This section finds, by LDA calculations in VASP, the thickness of a film with (10-10) faces at which the minimum direct gap of CdTe (wurtzite) comes within 0.030 eV of 1.090 eV. Calculations are available only at 3.9, 7.9, 11.8 and 15.7 Å.

Starting at 3.9 Å, the value obtained is 1.724 eV. Run 1 was placed at a boundary setting and returned a value above the target. All remaining candidates lie on one side of it. The next run, at 7.9 Å, returned 1.335 eV. The target has not yet been reached in this direction. At 11.8 Å, further on, the value is 1.190 eV. Right direction, insufficient step. Continuing to 15.7 Å gives 1.077 eV. The value of 1.077 eV at 15.7 Å lies within the tolerance, and the search ends after four runs.